The task here is to find the biaxial strain in the (11-20) plane at which Zr2NbO6 (P-3m1) has a density of 6.25 g/cm³, allowing 0.01 g/cm³ either way. The calculations use PBE in VASP 6.6.1. I can only run the calculation at the following settings: -1, -0.5, 0, +0.5 and +1 %.

The first run, at 0 %, gives 6.27 g/cm³. My result is too high at this point. Since stretching a crystal usually lowers its density, the next setting should be +1 %. It gives 6.21 g/cm³. Fitting a straight line through the two latest runs, I estimate +0.33 %. At +0.5 %, the closest setting available, the value is 6.24 g/cm³. With this I have reached 6.25 g/cm³ within the tolerance, after three runs in all.